### Tuning the volume per atom of MgCu4Sn (F-43m) by pressure

At which pressure does the volume per atom of MgCu4Sn (F-43m) reach 13.243 Å³, within 0.080 Å³? Calculations with PBE in GPAW answer this. Calculations can be done at 0, 4, 8 and 16 GPa and at no other setting.

At 4 GPa, the first run gives 14.346 Å³.

It is known that pressure lowers the volume per atom. With the current value too high, the search continues at 16 GPa, which yields 13.204 Å³.

The result lies close enough to 13.243 Å³, so the search stops after two runs.